The question in this section is which of 11 crystals of four elements has an electronic permittivity of 3.36, to within 0.20. The electronic permittivity was calculated one candidate at a time with PBEsol in Quantum ESPRESSO. The following table shows the minimum direct gap of each candidate, which was obtained in earlier calculations.

```json
[
  {"candidate": "GaInB2N4", "structure": "I-4", "minimum direct gap (eV)": 2.872},
  {"candidate": "Rb2InAgF6", "structure": "Fm-3m", "minimum direct gap (eV)": 1.605},
  {"candidate": "Sr2ZrTiO6", "structure": "I4/m", "minimum direct gap (eV)": 2.736},
  {"candidate": "Al2GaBN4", "structure": "Pmm2", "minimum direct gap (eV)": 2.932},
  {"candidate": "Mg2Zn2Se3S", "structure": "P3m1", "minimum direct gap (eV)": 1.784},
  {"candidate": "ScAl2In3N6", "structure": "P31m", "minimum direct gap (eV)": 1.272},
  {"candidate": "Na2SnAs2S6", "structure": "P-3", "minimum direct gap (eV)": 1.512},
  {"candidate": "MgCd3SeS3", "structure": "R3m", "minimum direct gap (eV)": 1.322},
  {"candidate": "CsKH2F4", "structure": "I422", "minimum direct gap (eV)": 6.506},
  {"candidate": "ScAl2InN4", "structure": "I-4", "minimum direct gap (eV)": 2.749},
  {"candidate": "Cs2LaAgCl6", "structure": "Fm-3m", "minimum direct gap (eV)": 3.571}
]
```

In earlier results for crystals of four elements, the minimum direct gap and the electronic permittivity mostly move in opposite directions, with a larger minimum direct gap going with a lower electronic permittivity, and this guided the choice.

The calculation for CsKH2F4, the first candidate, gives 2.04. The result falls short of the target, so Al2GaBN4 was chosen for its smaller minimum direct gap (2.932 eV). It gives 5.04. Since the result is too high, I moved to Cs2LaAgCl6, whose minimum direct gap is larger at 3.571 eV, and this gives 3.27. Since this is within the tolerance, the search ended here with the crystal that was being looked for, having needed three runs.